Among 16 crystals that contain nitrogen, the question is which has a minimum direct gap of 2.934 eV, within 0.100 eV. To answer it, candidates are calculated in turn with HSEsol in VASP 6.6.1. Before these calculations, the structures had been relaxed with another method, PBEsol.

For all candidates the mean atomic mass is known beforehand. The table below gives it.

```
candidate   structure  mean atomic mass (u)
Al2GaSbN4          Pm                  37.7
YSc2InN4        I-4m2                  43.7
Y2ScInN4          R3m                  49.2
Sc2InN3         P-3m1                  41.1
ScAlGa2N4       P-42m                  33.4
Al3As2N         I-4m2                  40.8
Sc3AlN4          Cmmm                  27.2
ZrSi4GeN8          Pm                  27.7
Cu4BN2Cl       P4/mmm                  41.1
ScAl2Ga3N6       P31m                  32.7
LiSi2N3        Cmc2_1                  17.5
Y6ScInN8         C2/m                  50.3
GaIn2BN4           Pm                  45.8
Y2GaBN4            Pm                  39.3
YAlN2            P3m1                  36.0
Al2GaInN4          Pm                  36.8
```

For crystals that contain nitrogen, previous results suggest a simple guide: where the mean atomic mass is higher, the minimum direct gap is mostly smaller. The candidates are picked with this in mind.

1. For Al2GaSbN4, the first candidate, the calculated minimum direct gap is 1.945 eV.
2. Since the result lies below the target, we turn to a crystal with a lower mean atomic mass. This is ScAl2Ga3N6, at 32.7 u, and it gives 4.051 eV.
3. A linear estimate through the last two results gives a mean atomic mass of about 35.4 u. Next is YAlN2, with 36.0 u, the closest among the remaining candidates. The result is 3.581 eV.
4. The value is too high. A higher mean atomic mass should help, so Al2GaInN4 (36.8 u) is next. Its result is 2.855 eV.

With this result the search is complete, and this is the crystal that was looked for.